Using PET-OMat-S+D3(BJ) in UPET, we look for the strain along [0001] under uniaxial stress that brings the c-axis lattice thermal conductivity at 300 K of NaNbS2 (P6_3/mmc) to 7.2 W/(m K), with a tolerance of 0.1 W/(m K). The available settings are limited to -1.5, -1, -0.5 and 0 %.

At 0 %, the first calculation yields 6.4 W/(m K).

The first run already used a setting at one end of the range, and its result came out too low. That leaves only the settings on one side, so the next run uses -0.5 %, which gives 6.7 W/(m K).

A linear estimate from the last two runs points to about -1.33 %. The nearest setting we can use is -1.5 %, and it gives 7.8 W/(m K).

A straight line through the last two runs reaches the target at about -0.95 %. The nearest setting available is -1 %, which gives 7.2 W/(m K).

That is within the tolerance, so the search ends here.